**Finding the pressure at which TiAl (P4/mmm) reaches a given c-axis Drude plasma energy**

At which pressure does the c-axis Drude plasma energy of TiAl (P4/mmm) come to 4.67 eV, to within 0.03 eV? We answer this question with vdW-DF-cx calculations in VASP 6.6.1. The admissible settings for a run are 0, 5, 10, 15 and 20 GPa. No other values can be treated.

A first calculation at 0 GPa gives a value of 4.51 eV. The first run was placed at one end of the range of settings, and its result came out too low. Only settings on one side are left to try, so the search moves to 5 GPa, which gives 4.68 eV. The result therefore meets the target within the tolerance. In total, two runs were needed. If the value is taken to vary linearly between the runs, the target of 4.67 eV itself corresponds to about 4.71 GPa.